At which biaxial strain in the (010) plane does the band gap of Na2H3CO4F (P2_1/m) come to 5.94 eV, within 0.01 eV? We answer this with r2SCAN calculations in GPAW. Runs are available at -2, -1, 0, +1 and +2 % and at no other setting.

The first run, at +2 %, gives 5.82 eV.
With the first run at an end setting already too low, the search continues in the one direction left open. It tries +1 % and obtains 5.88 eV.
The linear estimate from the last two runs points to about 0.0 %, so we run at 0 %, the closest available setting. It yields 5.94 eV.
The value is close enough to the target, so the search concludes after three runs.